Setting the density of BaZrAl4Au4 (P4mm) by variation of pressure

The question addressed was at what pressure the density of BaZrAl4Au4 (P4mm) would be 9.394 g/cm³, with a tolerance of 0.040 g/cm³. It was answered by a series of MACE-MPA-0 calculations in MACE. Runs were possible only at the following settings: 0, 2, 4, 6 and 8 GPa.

A first calculation was carried out at 0 GPa and gave 9.002 g/cm³. The current value was too low, and because pressure raises the density, the search turned to the side this implied. At 2 GPa the result was 9.216 g/cm³. From a linear estimate based on the last two runs, the target was expected at about 3.7 GPa. The next run, at 4 GPa, gave 9.405 g/cm³. The value was within the tolerance, so the search concluded after three runs.

The table below lists each of these runs in the order in which it was performed.

| pressure (GPa) | density (g/cm³) |
|---|---|
| 0 | 9.002 |
| 2 | 9.216 |
| 4 | 9.405 |